Calculations with SG4 in VASP 6.6.1 are used to find the strain along [010] under uniaxial stress at which the volume per atom of ZnCu2GeTe4 (Ama2) equals 26.56 Å³ to within 0.01 Å³. The search is confined to -0.75, 0, +0.75 and +1.5 %, since runs are possible at these settings only.

At 0 %, the first calculation yields 26.50 Å³.

The result so far is too low, and stretching a crystal usually gives it more volume. On that basis the search continues with +0.75 %, which returns 26.56 Å³. That meets the target of 26.56 Å³ within the set tolerance, so no further runs are needed.